### Identifying a crystal with a specified effective electron mass among crystals of space group Pm

Calculations with PBE in VASP were used to find which of 9 crystals of space group Pm has an effective electron mass of 0.13 mₑ, within 0.01 mₑ. We calculated one candidate at a time.

The following table reports, for each candidate, the band gap obtained in earlier calculations.

```
candidate     band gap (eV)
Mg4Zn4Te5Se3           1.17
AlGa5As3P3             0.95
MgZnCd2Te3Se           0.90
Zn3AlGaO6              1.23
Al5GaSb2As3P           0.57
Ba2SrTi3O9             2.23
Si13Ge3                0.57
Mg2Zn3CdO6             1.22
HfSiGeN4               2.00
```

For crystals of space group Pm, earlier results indicate that the effective electron mass is mostly larger where the band gap is larger. The choice of candidates follows this trend. The first candidate was Zn3AlGaO6, with an effective electron mass of 0.22 mₑ. With the result above the target, we turned to MgZnCd2Te3Se, whose band gap of 0.90 eV is smaller. It yielded 0.09 mₑ. From the last two results, a linear estimate puts the target at a band gap of roughly 1.00 eV. Among those left, AlGa5As3P3 is nearest with 0.95 eV. It yielded 0.07 mₑ. The value for AlGa5As3P3 moved away from the target, which the rule of thumb did not predict. Other factors besides the band gap are involved. With the result below the target, we turned to Mg4Zn4Te5Se3, whose band gap of 1.17 eV is larger. It yielded 0.13 mₑ. It is therefore the crystal that was looked for. The search required four runs.